This record follows a search for the biaxial strain in the (001) plane that brings the band gap of GeO2 (rutile) to 1.34 eV, within 0.02 eV. All runs used WC in PySCF. The atomic positions and cell shapes were taken from a prior relaxation with PBEsol. Calculations are available only at the following settings: -1.2, 0, +1.2 and +2.4 %.

The first run, at 0 %, gives 1.46 eV. This value is too high. With only one run we cannot tell in which direction to move, so we try +2.4 % next and get 1.28 eV.

A straight line through the last two runs reaches the target at about +1.6 %. The nearest setting available is +1.2 %, which gives 1.35 eV. That is close enough to the target of 1.34 eV, and the search ends after three runs.